## Screening crystals that contain aluminium for a target minimum direct gap

The question is which of 12 crystals that contain aluminium has a minimum direct gap of 2.140 eV, within 0.100 eV. The minimum direct gap is calculated with LAK in VASP, one candidate after the other. The table lists the volume per atom of each candidate from earlier calculations.

| candidate | structure | volume per atom (Å³) |
|---|---|---|
| Al2SbAs | R3m | 27.07 |
| AlGa6Sb7 | Imm2 | 30.71 |
| ScAlIn2N4 | Cm | 14.32 |
| AlGaInP3 | P3m1 | 22.80 |
| AlAuSe2 | P-3m1 | 21.34 |
| Al5BN6 | P3m1 | 9.78 |
| HfAl2PbO6 | P4/mmm | 10.26 |
| AlB2PN2 | P3m1 | 9.68 |
| ScAlN2 | P-6m2 | 11.97 |
| InAlN2 | R3m | 13.25 |
| Al2GaB3N6 | P3m1 | 8.47 |
| LaScAl2O6 | R32 | 10.47 |

In earlier results for crystals that contain aluminium, the volume per atom and the minimum direct gap mostly move in opposite directions. A larger volume per atom points to a smaller minimum direct gap. This guides the search.

1. We start with InAlN2. It gives 1.486 eV.
2. Below the target, so we move to a smaller volume per atom. Al5BN6 has 9.78 Å³ and gives 4.883 eV.
3. A straight line through the last two results points to a volume per atom of about 12.58 Å³. So ScAlN2, with 11.97 Å³, is next. This gives 2.479 eV.

The search ends without a match. Based on the results so far and the search rule, the wanted crystal should have a volume per atom between 11.97 Å³ and 13.25 Å³. No untried candidate has a volume per atom in that range. The closest result was for ScAlN2, with 2.479 eV.